Which of 15 crystals of space group Pmmm has a maximum zone-centre phonon frequency without LO shift of 808.91 cm⁻¹, within 30.00 cm⁻¹? We calculate the maximum zone-centre phonon frequency without LO shift with r2SCAN in the unnamed plane-wave code, one candidate at a time. Each candidate comes with a known mean atomic mass, listed here.

| candidate | mean atomic mass (u) |
|---|---|
| TiTaAl2 | 70.7 |
| NiCuPdSn | 86.8 |
| SnPb3Se2S2 | 120.3 |
| AlCuSnAs2 | 71.8 |
| ZrHfTi2N4 | 52.7 |
| Cu2AuPd6Sn3 | 109.9 |
| TiNbCu2 | 67.0 |
| SiGe2PbO8 | 42.4 |
| BaSrHfSnO6 | 61.8 |
| AlCuPbAs2 | 89.5 |
| NiCuPd4Sn2 | 98.2 |
| MgAl3B8 | 16.0 |
| CoCuAgSn | 87.3 |
| GeSn3O8 | 46.4 |
| MnInNiRh | 82.8 |

The choice of the next candidate follows a trend seen in earlier results for crystals of space group Pmmm: a higher mean atomic mass mostly comes with a lower maximum zone-centre phonon frequency without LO shift. We take MnInNiRh first and obtain a maximum zone-centre phonon frequency without LO shift of 241.78 cm⁻¹. This result is too low, so we turn to a crystal with a lower mean atomic mass: SiGe2PbO8, whose mean atomic mass is 42.4 u. It gives 895.22 cm⁻¹. A linear estimate from the last two results places the target near a mean atomic mass of 47.7 u. We take GeSn3O8, the closest of those left at 46.4 u, and obtain 823.96 cm⁻¹. The result meets the target of 808.91 cm⁻¹, so this crystal is the one sought.